**The strain along [100] under uniaxial stress at which NiPt3Si3Ge (Pm) reaches a chosen density**

Using MACE-MPA-0 as run in MACE, calculations are performed for NiPt3Si3Ge (Pm) at several values of the strain along [100] under uniaxial stress until its density lies within 0.006 g/cm³ of 11.148 g/cm³. It should be kept in mind that the runs are restricted to the settings -2, -1, 0, +1 and +2 %.

The first calculation, at 0 %, gives 11.206 g/cm³.

So far the value is too high. Since stretching a crystal usually lowers its density, the next setting should lie on the side that corrects this, and +2 % was chosen. It gave 11.144 g/cm³.

This is close enough to the target to end the search, which took two runs in total.